## Screening crystals that contain cadmium by longitudinal speed of sound

One at a time, candidates from 11 crystals that contain cadmium are calculated with MACE-MPA-0 in MACE until one shows a longitudinal speed of sound of 5.142 km/s, within 0.100 km/s.

The mean nearest-neighbour distance of every candidate is known from previous calculations and is collected in the following table.

<table>
<tr><th>candidate</th><th>structure</th><th>mean nearest-neighbour distance (Å)</th></tr>
<tr><td>Mg2Cd2TeS3</td><td>P3m1</td><td>2.55</td></tr>
<tr><td>ZnCd2HgS4</td><td>Pm</td><td>2.47</td></tr>
<tr><td>Zn3CdSeS3</td><td>Amm2</td><td>2.42</td></tr>
<tr><td>TiCdSeO2</td><td>P4/mmm</td><td>2.24</td></tr>
<tr><td>Zn2CdSe2S</td><td>P1</td><td>2.46</td></tr>
<tr><td>Ti3Cd2O8</td><td>R-3m</td><td>2.00</td></tr>
<tr><td>MgZn8CdO10</td><td>P3m1</td><td>2.01</td></tr>
<tr><td>Mg2ZnCd3Te2Se4</td><td>Cm</td><td>2.63</td></tr>
<tr><td>Zn2CdCu2O5</td><td>R3m</td><td>2.01</td></tr>
<tr><td>Mn2GaCdNi4</td><td>R-3m</td><td>2.49</td></tr>
<tr><td>Cd2As2O7</td><td>Fd-3m</td><td>1.96</td></tr>
</table>

For crystals that contain cadmium, previous results indicate that the longitudinal speed of sound is mostly lower where the mean nearest-neighbour distance is larger. The search uses this to select candidates.

Mg2Cd2TeS3 is taken first, with a result of 4.099 km/s. This is too low, so a crystal with a smaller mean nearest-neighbour distance comes next: TiCdSeO2, with a mean nearest-neighbour distance of 2.24 Å. It gives 5.365 km/s. To bring the value down, a crystal with a larger mean nearest-neighbour distance is needed. Zn3CdSeS3, with 2.42 Å, gives 4.534 km/s. Taken together, the results and the rule that guided the search place the wanted crystal at a mean nearest-neighbour distance between 2.24 Å and 2.42 Å. None of the candidates not yet computed falls in this interval, so the search ends without a match. The closest result is that of TiCdSeO2, at 5.365 km/s.